We search among 15 films with (001) faces that contain palladium for one with a density of states near the Fermi level of 2.20 states/eV per atom within 0.07 states/eV per atom, computing one candidate after the other with PBE in VASP. Earlier calculations give the mean nearest-neighbour distance of each candidate, as the following table lists.

```
candidate	crystal structure	film	mean nearest-neighbour distance (Å)
PdSe2(001)	Pa-3	9.3 Å	2.4741
HfAl2Pd3(001)	–	7 Å, Hf at the surface	2.5728
Pd2Pt(001)	I4/mmm	17.8 Å	2.7781
Cu2Pd(001)	–	11 Å, Pd at the surface	2.5686
PdSbS(001)	P2_13	6.3 Å	2.4743
PdSbTe(001)	P2_13	13.3 Å	2.7009
Pd(001)	fcc	9.9 Å	2.7681
Ti2Pd3(001)	Cmcm	6.9 Å	2.5982
PdPtSi2(001)	P2_1/m	12.1 Å	2.4405
Al2Pd3Pt(001)	–	7 Å, Pt at the surface	2.5255
PdTeSe(001)	C2/m	11.5 Å	2.5803
NiPd(001)	Pmmn	5.4 Å	2.5159
Pd3Ir2(001)	–	10 Å, Ir at the surface	2.7107
PdAs2(001)	Pa-3	12.2 Å	2.4675
PdSb2(001)	Pa-3	9.8 Å	2.6614
```

We let earlier results guide the choice: for films with (001) faces that contain palladium, the density of states near the Fermi level is mostly higher where the mean nearest-neighbour distance is larger.

First we compute PdSe2(001) and find a density of states near the Fermi level of 0.46 states/eV per atom. Since the value is too low, we choose Pd(001), with a larger mean nearest-neighbour distance of 2.7681 Å, and obtain 2.18 states/eV per atom. This meets the target 2.20 states/eV per atom, so this crystal is the one we look for. The search ends after two runs.